Question: which of 12 crystals that contain aluminium reaches a band gap of 4.6 eV, within 0.2 eV? Candidates are taken one by one and calculated with LDA in SIESTA. Structural relaxation was done first, with PBEsol, and the calculations here were run on the resulting structures.

Each candidate's mean atomic mass is known beforehand:

| candidate | mean atomic mass (u) |
|---|---|
| Al3Co (R-3m) | 35 |
| YAlN2 (P3m1) | 36 |
| Al7BN8 (Pm) | 19 |
| Al2O3 (C2/m) | 20 |
| AlGa2SbP2 (I-4m2) | 58 |
| AlCoCuIr (I-4m2) | 85 |
| AlCu (R-3m) | 45 |
| MgAlGaO4 (Imma) | 26 |
| ScAl5In2N8 (P2/m) | 33 |
| Al4CoNi2Rh (Pmmm) | 48 |
| Al3GaInAs2P3 (Pm) | 51 |
| AlCoNi (half-Heusler) | 48 |

To choose among the candidates, we use what earlier results show for crystals that contain aluminium: a higher mean atomic mass mostly comes with a smaller band gap.

For YAlN2, the first candidate, the result is 1.9 eV. Since the value lies below the target, we take Al7BN8, whose mean atomic mass is lower at 19 u. Its result is 4.5 eV. That matches the target 4.6 eV within the tolerance, and the search ends after two runs.